### A computational search of crystals that contain tellurium for a specified density

Among 16 crystals that contain tellurium, the aim is a density of 5.57 g/cm³ (tolerance 0.10 g/cm³). Candidates are calculated one by one using MACE-MPA-0 in MACE 0.3.16. Known values of mean atomic mass for the candidates are as follows.

| candidate | mean atomic mass (u) |
|---|---|
| LaGdTeO2 (P3m1) | 91.15 |
| Ge4Te3Se (P4/mmm) | 94.04 |
| MnGe3TeSe3 (P4/mmm) | 79.67 |
| MgZn2Te3 (P6_3mc) | 89.64 |
| MgZnTe2 (Cm) | 86.22 |
| BeTe (zinc blende) | 68.31 |
| Ge3Sb2Te3Se3 (C2/m) | 98.28 |
| Cd5HgTe6 (P3m1) | 127.35 |
| LiMn2InTe4 (I-42m) | 92.75 |
| Cd3HgTe4 (P-43m) | 131.03 |
| YBiTeO2 (I4mm) | 91.50 |
| Sr2NbBiTe6 (P-3m1) | 124.27 |
| Zn3Te2S (I-4m2) | 80.57 |
| Y6TeO12 (R-3) | 44.90 |
| InTlTe2 (I4/mcm) | 143.60 |
| Mg3TeSe2 (Cmc2_1) | 59.74 |

Guided by earlier results for crystals that contain tellurium, in which the density is mostly higher where the mean atomic mass is higher, the search proceeds accordingly.

The search begins with Mg3TeSe2. Its calculated density is 3.39 g/cm³.

The value is too low. Next comes Sr2NbBiTe6, with a higher mean atomic mass of 124.27 u, giving 5.53 g/cm³.

With the target of 5.57 g/cm³ met, this crystal is the one sought, found after two runs.